I looked for the biaxial strain in the (001) plane at which the density of ScRu (CsCl type) reaches 7.330 g/cm³, within 0.010 g/cm³, by calculating it with PBE in Quantum ESPRESSO. Only -1.5, -0.75, 0, +0.75 and +1.5 % can be used as settings.

At -0.75 %, the first calculation yields 7.392 g/cm³.

At this point the result was too high. It is known that stretching a crystal usually lowers its density, so the next run used 0 % and gave 7.324 g/cm³.

That is close enough to the target of 7.330 g/cm³, and no further runs were needed.

By interpolation between the runs, the value of exactly 7.330 g/cm³ corresponds to roughly -0.066 %.